**Selecting a crystal by density of states near the Fermi level from a set of crystals with the half-Heusler structure**

Consider 12 crystals with the half-Heusler structure. Using LDA in GPAW, we calculate the density of states near the Fermi level candidate by candidate until one reaches 0.271 states/eV per atom within 0.040 states/eV per atom. The volume per atom of every candidate is already known from earlier calculations, and the values are collected in the following table.

| candidate | volume per atom (Å³) |
|---|---|
| AlNiCu | 13.38 |
| MgNiAs | 15.09 |
| MgNiSb | 17.43 |
| YCdPb | 26.61 |
| MnCoSb | 15.08 |
| VNiSi | 12.94 |
| LiPbBi | 31.23 |
| MgPtSb | 20.02 |
| TiFeSb | 16.24 |
| AlCoCu | 13.20 |
| NiPtSi | 13.91 |
| MgNiP | 13.80 |

For crystals with the half-Heusler structure, earlier results indicate that volume per atom and density of states near the Fermi level mostly run against each other. A larger volume per atom tends to mean a smaller value of density of states near the Fermi level, and we let this steer the search.

First we calculate TiFeSb and obtain a density of states near the Fermi level of 1.522 states/eV per atom.

This is too high, so we turn to a crystal with a larger volume per atom: LiPbBi, whose volume per atom is 31.23 Å³. It gives 0.261 states/eV per atom.

We have therefore found the crystal we were looking for, after two runs in total.